Target: a band gap of 1.2 eV, within 0.1 eV. Candidates: 13 crystals that contain tin. Method: HSE06 in VASP, one candidate per run. The mean atomic mass is known for every candidate. It is listed below.

```
candidate           mean atomic mass (u)
SnSO (Imma)                        55.59
ZnCuAgSnSe4 (P1)                   83.92
GeSn2 (fluorite)                  103.35
ZnSnAsP (P-4)                      72.50
Lu4GeSnTe2 (I-4)                  143.30
Ba2ZrSnO6 (P4/mmm)                 58.06
CdCu2SnS4 (I-4)                    60.81
CdAg2SnTe3S (Cc)                  107.71
MgSn2SeS2 (I4/mmm)                 67.47
SrSnO3 (I4/mcm)                    50.87
CdAg2SnTe4 (I-42m)                119.66
SiSn5N8 (Pm)                       52.41
SnPb5Te6 (C2/m)                   160.03
```

Among crystals that contain tin, those with a higher mean atomic mass mostly have a smaller band gap, according to earlier results. The search uses this trend. For ZnCuAgSnSe4, the first candidate, the band gap is 1.0 eV. Since the value is too low, we try ZnSnAsP. Its mean atomic mass of 72.50 u is lower. The result is 1.2 eV. The tolerance is met. The search is complete after two runs.